## Search for a target phonon-limited electron mobility at 300 K among crystals that contain gallium

We search 9 crystals that contain gallium for a phonon-limited electron mobility at 300 K of 48660 cm²/(V s), allowing a tolerance of 500 cm²/(V s). Each candidate is treated individually with VASP at the r2SCAN level. For the mobility, the bands were fitted to HSE06 in VASP, and the electron–phonon couplings come from a GGA in Quantum ESPRESSO. The following table gives the effective electron mass of the candidates, taken from previous calculations.

| candidate | structure | electron mass (mₑ) |
|---|---|---|
| GaAl3N4 | P-43m | 0.45 |
| GaP | zinc blende | 0.31 |
| GaN | zinc blende | 0.17 |
| Al2GaBiAs2 | I-4m2 | 0.05 |
| GaSb | zinc blende | 0.02 |
| GaAuS2 | R-3m | 0.26 |
| NbGaPt | half-Heusler | 0.15 |
| GaAs | zinc blende | 0.05 |
| GaInP2 | P-4m2 | 0.11 |

The choice of the next candidate is informed by earlier results for crystals that contain gallium, in which the phonon-limited electron mobility at 300 K tends to be lower where the effective electron mass is larger.

For the first candidate, GaP, the calculation yields 289 cm²/(V s). With the result too low, GaSb is selected for its smaller effective electron mass (0.02 mₑ). Its calculated value is 48487 cm²/(V s). Its result meets the target of 48660 cm²/(V s), so this is the crystal that was looked for.